**Which of the crystals of space group P4/mmm that contain platinum meets a target density**

Target: a density of 15.765 g/cm³, within 0.300 g/cm³. Candidates: 12 crystals of space group P4/mmm that contain platinum. Method: PET-OMat-S in UPET, one calculation per candidate.

Already known for all candidates is the mean atomic mass, listed below.

| candidate | mean atomic mass (u) |
|---|---|
| Pt6PbSb | 187.43 |
| Ag2AuPt3 | 166.33 |
| Y2ZnPt | 109.57 |
| FeCo6Pt7 | 126.79 |
| Mn2Fe4CoPt | 73.41 |
| Fe9CoPt2 | 79.31 |
| Fe2PtRu | 101.96 |
| Al2PtIr | 110.32 |
| Fe2Ni2Pt5Si | 123.26 |
| Ni3PtMo4 | 94.37 |
| LiPdPt6 | 160.48 |
| MnFe5Co2Pt2 | 84.22 |

Previous results for crystals of space group P4/mmm that contain platinum point to a simple pattern. Where the mean atomic mass is higher, the density is mostly higher as well, and the search follows that. For the first candidate, Fe2Ni2Pt5Si, the calculated density is 14.852 g/cm³. Since the value falls short, we turn to FeCo6Pt7, with a higher mean atomic mass of 126.79 u. The result is 15.567 g/cm³. This crystal fits the target, and the search ends here.